Target: a mean nearest-neighbour distance of 2.222 Å for ZrHf4W3C8 (Cm), within 0.002 Å. The biaxial strain in the (001) plane is varied, and each run is calculated with PBEsol in VASP. Runs can be made at -2.4, -1.2, 0, +1.2 and +2.4 % and at no other settings.

We start at 0 % and obtain 2.210 Å. The value so far is too low. Since stretching a crystal usually moves its atoms apart, the next setting is +1.2 %, which gives 2.221 Å. This is within tolerance of the target, 2.222 Å, and the search ends after two runs.